For NbCoSb (half-Heusler), I need the biaxial strain in the (001) plane that brings the density to 8.425 g/cm³, within 0.010 g/cm³. The runs use r2SCAN in VASP 6.6.1. I have no settings other than 0, +0.8, +1.6 and +2.4 % to work with.

I begin with 0 % and get 8.682 g/cm³. The value so far is too high. Since stretching a crystal usually lowers its density, I moved to +1.6 %, which gave 8.513 g/cm³.

A straight line through the last two runs reaches the target at about +2.43 %. The nearest setting available is +2.4 %, which gives 8.428 g/cm³. This result is within the tolerance, so no further runs are needed.